Choosing the pressure for Zn2GeSnN4 (Pc) to reach a set lattice parameter b

Which pressure gives Zn2GeSnN4 (Pc) a lattice parameter b of 5.654 Å, within 0.004 Å? To find out, we ran PBE calculations in the unnamed plane-wave code at several settings. The available settings for this search are 0, 2.5, 5 and 7.5 GPa, so the answer has to be taken from these alone.

Starting at 0 GPa, we obtain 5.713 Å.

Because pressure usually shortens the lattice parameters, a result that is too high tells us which side of the range to try next. We therefore choose 5 GPa and obtain 5.654 Å. This lies within the tolerance, which completes the search.